Search across 9 films with (11-20) faces. Target electron affinity: 4.5 eV ± 0.1 eV. Each candidate is run with HSE06@PBE in GPAW 26.7.0. Before this step, each structure was relaxed with PBEsol.

Earlier calculations supply band gap for all candidates, listed below.

| candidate | crystal structure | film | band gap (eV) |
|---|---|---|---|
| Li2NbBiO6(11-20) | R-3 | 10.4 Å | 2.40 |
| Si2Sn(11-20) | P3m1 | 4.1 Å, H-capped | 2.68 |
| Zn2Cd2S3O(11-20) | – | 8 Å, O at the surface | 2.96 |
| CaPbS2(11-20) | R-3m | 4.1 Å | 3.38 |
| Li2HCl(11-20) | R-3m | 5.0 Å | 4.34 |
| MgCd2O3(11-20) | P3m1 | 6.9 Å | 2.36 |
| Al2AsP(11-20) | P3m1 | 3.9 Å | 2.85 |
| MgCdSeS(11-20) | P3m1 | 8.3 Å | 3.26 |
| Mg3TeSeS(11-20) | P3m1 | 4.2 Å | 3.77 |

Earlier results on films with (11-20) faces show a trend: where band gap is larger, electron affinity is mostly smaller. Candidates are chosen with this in mind.

Starting with Mg3TeSeS(11-20), the electron affinity comes out as 2.9 eV. The result is below target, so Zn2Cd2S3O(11-20), with a smaller band gap of 2.96 eV, is next. It gives 3.8 eV. This lies below the target. A crystal with a smaller band gap is tried next: Si2Sn(11-20), at 2.68 eV. The result is 2.7 eV. Si2Sn(11-20) moves away from the target despite its band gap. The rule of thumb is only rough. Result too low. Next candidate MgCd2O3(11-20), band gap 2.36 eV, smaller than before. Result 4.5 eV. This crystal is the one the search was looking for.